## Searching films that contain strontium for a crystal with a chosen ionisation energy

Among 12 films that contain strontium, the search looks for one whose ionisation energy comes to 3.062 eV, give or take 0.100 eV, calculating candidates one by one with PBEsol in Quantum ESPRESSO. For every candidate, the band gap is known from previous calculations, as the following table shows.

| candidate | crystal structure | film | band gap (eV) |
|---|---|---|---|
| Sr2MgWO6(100) | I4/m | 11.1 Å | 1.91 |
| Sr3GaN3(0001) | P6_3/m | 8.1 Å | 0.70 |
| BaSrTe2(110) | – | 10 Å, Sr at the surface | 1.56 |
| RbSrCO3F(11-20) | – | 8 Å, O at the surface | 3.63 |
| SrO(110) | rock salt | 5.4 Å | 1.08 |
| Sr2LiReO6(100) | I4/m | 8.3 Å | 0.57 |
| CsSrBr3(100) | Pnma | 12.6 Å | 4.11 |
| SrCa3O4(11-20) | R-3m | 5.2 Å | 1.40 |
| SrClF(11-20) | P6_3/mmc | 8.2 Å | 5.29 |
| Rb3Sr3C3S2O7F3(11-20) | – | 8 Å, S at the surface | 3.13 |
| BaSrZr2O6(100) | I-42m | 8.7 Å | 3.59 |
| BaSrZnAs2(11-20) | P3m1 | 4.4 Å | 0.26 |

In earlier calculations on films that contain strontium, a larger band gap has mostly been accompanied by a higher ionisation energy, which gives the search a sensible direction. First in line is Sr2MgWO6(100), with a calculated ionisation energy of 5.474 eV. Since the value is above the target, the search moves to a crystal with a smaller band gap, namely BaSrZnAs2(11-20) (0.26 eV), which gives 3.035 eV. BaSrZnAs2(11-20) delivers 3.035 eV, within range of 3.062 eV, which brings the search to an end.